This memo sets out a search among 10 crystals that contain arsenic for an effective hole mass of 0.09 mₑ within 0.01 mₑ, calculating one candidate at a time with PW91 in SIESTA. Earlier calculations give the following values of band gap for the candidates.

```
candidate   structure  band gap (eV)
Al3Sb2As        I-4m2            0.9
Mg2AsI           P3m1            1.5
Al6SbAs2P3       P3m1            0.4
Al4As3P            Cm            1.5
Al2Ga2AsP3         Cm            1.4
Ga4SbAsP2         I-4            0.5
Al4In2As5P         Cm            1.1
Ga4As3P            Cm            0.4
Al3AsP2          Imm2            1.5
Al2InAsP2        P3m1            1.5
```

Earlier results for crystals that contain arsenic show that those with a larger band gap mostly have a larger effective hole mass. This guides the choice of candidates.

Starting with Al2Ga2AsP3, the effective hole mass comes out at 0.21 mₑ. The value exceeds the target. We therefore moved to Ga4SbAsP2, whose band gap is smaller at 0.5 eV, and obtained 0.10 mₑ. The result lies within tolerance of the target of 0.09 mₑ, so the search closes with this crystal.